Search log for NbW (Cmmm): which strain along [010] under uniaxial stress gives a uniaxial stress of -1.2 GPa, with a tolerance of 0.2 GPa? Each point is a PBE calculation in the unnamed plane-wave code. Only -1.5, -0.75, +0.75 and +1.5 % are available as settings for the runs.

Run 1, at +1.5 %, comes out at 2.2 GPa. With the value too high and the fact that more stretching needs more tensile stress, +0.75 % is the next setting to run. It yields 1.1 GPa. Drawing a straight line through the two latest results puts the target at about -0.82 %, so -0.75 % is used as the nearest available setting. Result: -1.3 GPa. Close enough to -1.2 GPa. Done after three runs.